The band gap of KF (CsCl type) depends on the volume per atom. The setting at which it reaches 6.60 eV, within 0.06 eV, is located here by calculations with r2SCAN in VASP 6.6.1. It should be understood that results can be obtained solely at 15.098, 15.58, 16.062, 16.543, 17.306, 18.661 and 19.109 Å³.

The first run, at 19.109 Å³, gives 6.48 eV. A value that is too low at the extreme setting used first confines the search to one side. Accordingly, the next run is made at 17.306 Å³ and gives 7.15 eV. Drawing a straight line through the two most recent results, one expects the target at roughly 18.79 Å³. At 18.661 Å³, the nearest setting to this, the value is 6.64 eV. It agrees with the target of 6.60 eV within the tolerance, which concludes the search.